Volume per atom of TaWC2 (R-3m) as a function of biaxial strain in the (10-10) plane

Target: a volume per atom of 10.65 Å³ (within 0.03 Å³) for TaWC2 (R-3m). The biaxial strain in the (10-10) plane is varied and each setting is calculated with PBE in VASP. The entries for this crystal cover -4.5, -3, -1.5 and 0 % and no other settings.

The first run, at -4.5 %, gives 10.30 Å³. So far the value is too low. It is known that stretching a crystal usually gives it more volume. Accordingly -1.5 % is tried next and yields 10.66 Å³. With this run the target of 10.65 Å³ is reached within the tolerance, after two runs in all.